Among 10 crystals of space group Amm2, a crystal with a transverse speed of sound of 1.92 km/s within 0.10 km/s is sought. The transverse speed of sound is calculated for one candidate at a time, with PBEsol in the unnamed plane-wave code. Values of mean nearest-neighbour distance from earlier calculations are available for all candidates. They are given below.

| candidate | mean nearest-neighbour distance (Å) |
|---|---|
| TiNbSi4 | 2.5018 |
| Ta2WN3 | 2.1993 |
| AlInBi2 | 3.0328 |
| Ti3Mo3Si4 | 2.4645 |
| GaIn3As3P | 2.5047 |
| Cs2PtI3Cl | 2.7868 |
| Ba2ZrGeO6 | 2.0884 |
| Al4Sb3As | 2.5698 |
| Cu2AgSn | 2.6829 |
| Zr2TeSe | 2.7673 |

For crystals of space group Amm2, earlier results indicate that the transverse speed of sound is mostly lower where the mean nearest-neighbour distance is larger. Candidates are chosen accordingly. A value of 4.33 km/s is calculated for the first candidate, Ti3Mo3Si4. With the result too high, AlInBi2 is calculated next, as its mean nearest-neighbour distance of 3.0328 Å is larger. The value obtained is 1.70 km/s. A smaller mean nearest-neighbour distance is sought because the last value is too low. The candidate Cs2PtI3Cl (2.7868 Å) is taken and gives 1.07 km/s. Contrary to the rule of thumb, the value for Cs2PtI3Cl lies further from the target. The mean nearest-neighbour distance is therefore not the only factor, and the search goes on. With the result too low, Al4Sb3As is calculated next, as its mean nearest-neighbour distance of 2.5698 Å is smaller. The value obtained is 2.73 km/s. A straight-line estimate through the last two results gives a mean nearest-neighbour distance of about 2.6757 Å. The nearest remaining candidate, Cu2AgSn at 2.6829 Å, yields 1.95 km/s. The crystal sought is thereby found, and no further candidates are examined.